# Worked example: tuning the distance to the site's neighbours of CaAl2 (cubic Laves) through the share of Ca replaced by Zr

Using VASP and r2SCAN, we search for the share of Ca replaced by Zr at which CaAl2 (cubic Laves) reaches a distance to the site's neighbours of 3.258 Å within 0.004 Å. Calculations are available only at the following settings: 0, 6.25, 12.5 and 25 %.

Starting at 6.25 %, the calculation yields 3.271 Å. Because the result is too high and one run gives no direction, we add a run at 0 %, which yields 3.345 Å.

The last step took us away from the target. At 12.5 %, on the other side, the result is 3.261 Å. With 3.261 Å at 12.5 %, the target is met. In total, three runs were needed.